The question is which share of C replaced by Ge brings the bulk modulus of SiC (zinc blende) to 82 GPa, with a tolerance of 7 GPa. It is answered with PBEsol calculations in VASP. No runs can be made at settings other than 0, 25, 75 and 100 %.

Starting at 25 %, the result is 162 GPa. This is above the target, and one run does not show which direction lowers it, so a second run is made at 0 %. It gives 221 GPa. A straight line through the last two runs reaches the target at about 59 %. The nearest available setting is 75 %, which gives 99 GPa.

The last step went the right way but not far enough, so the next run is at 100 %. It gives 81 GPa. The value falls inside the tolerance, which ends the search. From interpolation between the calculated points, 82 GPa corresponds to roughly 98.6 %.